For TiCu (WC type), the thickness of a film with (11-20) faces is sought at which the density of states near the Fermi level equals 1.339 states/eV per atom to within 0.002 states/eV per atom. The calculations use PBEsol in Quantum ESPRESSO. The structures used were those relaxed previously with PBE, a separate method. Runs may be made at 4.1, 5.4, 6.8 and 8.1 Å. No other settings are possible.

The initial run at 8.1 Å gives a value of 1.216 states/eV per atom. The first value, obtained at the extreme setting, falls short of the target. Only one side is left open, and the next run, with 6.8 Å, gives 1.292 states/eV per atom.

The last step went the right way but not far enough, so the next run is at 5.4 Å. It gives 1.340 states/eV per atom. Since this is within the tolerance, the search is closed, having taken three runs in total.